## Locating a desired value of change in volume per atom among indium-doped crystals that contain antimony

Among 12 indium-doped crystals that contain antimony, a crystal with a change in volume per atom of 0.53 %, within 0.06 %, was sought by calculating the change in volume per atom of one candidate after another with MACE-MPA-0 in MACE 0.3.16.

Earlier calculations give the distance to the site's neighbours for each candidate, as shown below.

| candidate | crystal structure | defect | mean distance to neighbours (Å) |
|---|---|---|---|
| CdSnSb2 | R3m | In-doped, cell of 28 atoms | 2.851 |
| La2AgAuSb4 | P-4m2 | In-doped, cell of 32 atoms | 3.268 |
| Th2SbN2 | I4/mmm | In-doped, −2% biaxial strain in the (001) plane, cell of 25 atoms | 3.832 |
| Ag6SnSb | Pmm2 | In-doped, cell of 32 atoms | 3.011 |
| Ti3Sb | Pm-3n | In-doped, cell of 32 atoms | 2.917 |
| AlGaSbAs | P3m1 | In-doped, cell of 36 atoms | 2.743 |
| CuSbS2 | Pnma | In-doped, cell of 32 atoms | 2.580 |
| BaZnSbF | P4/nmm | In-doped, cell of 32 atoms | 2.899 |
| Ga6Sb2AsP3 | C2 | In-doped, cell of 36 atoms | 2.669 |
| ZnSnSb2 | I-42d | In-doped, cell of 32 atoms | 2.844 |
| AlGa3Sb4 | Pm | In-doped, cell of 32 atoms | 2.826 |
| CuSn2Sb3 | Cc | In-doped, cell of 36 atoms | 2.873 |

The choice was guided by earlier results for indium-doped crystals that contain antimony, in which a larger distance to the site's neighbours usually accompanied a smaller change in volume per atom.

1. The initial candidate, In-doped CdSnSb2, has a calculated change in volume per atom of 0.71 %.
2. Too high a value calls for a larger distance to the site's neighbours, so In-doped Ti3Sb, with 2.917 Å, follows and gives 0.57 %.

This crystal is therefore the one that was sought, and the search ended there.